### Search over biaxial strain in the (001) plane for a wanted minimum direct gap of YIn2N3 (C2/c)

For YIn2N3 (C2/c), the biaxial strain in the (001) plane was sought at which the minimum direct gap equalled 1.28 eV to within 0.01 eV. The runs used PBEsol in VASP 6.6.1. Only the settings -4.5, -3, -1.5 and 0 % were available for the runs.

The first run, at -4.5 %, gave 1.32 eV. A value that was too high came from the first run, which had used the setting at the end of the range. The search therefore continued with -1.5 % on the only side left, and this run gave 1.20 eV.

From the last two runs, a linear estimate placed the target near -3.5 %. The nearest available setting, -3 %, gave 1.28 eV. With the result within the tolerance around the target of 1.28 eV, the search was complete after three runs.